Progress report: biaxial strain in the (001) plane and the minimum direct gap of AgCl (rock salt)

This part concerns AgCl (rock salt). Using LDA calculations in VASP 6.6.1, I search for the biaxial strain in the (001) plane at which its minimum direct gap is 3.166 eV, give or take 0.009 eV. For this question I am limited to the settings -1, 0, +1 and +2 %, and I cannot place runs between them.

My first calculation was at 0 %. The result is 3.145 eV. The value is below the target, and with a single point I cannot tell which way to move. I tried +1 % next and got 3.130 eV. Fitting a line to the last two runs puts the target at about -1.4 %, so I went to -1 % as the nearest setting. It gives 3.188 eV. I end this search without a setting that fits. The results for the neighbouring settings -1 % and 0 % lie on either side of 3.166 eV, yet both fall outside the tolerance. I report 0 % as the closest, with 3.145 eV, and note that a straight line between the two results would reach the target at about -0.5 %.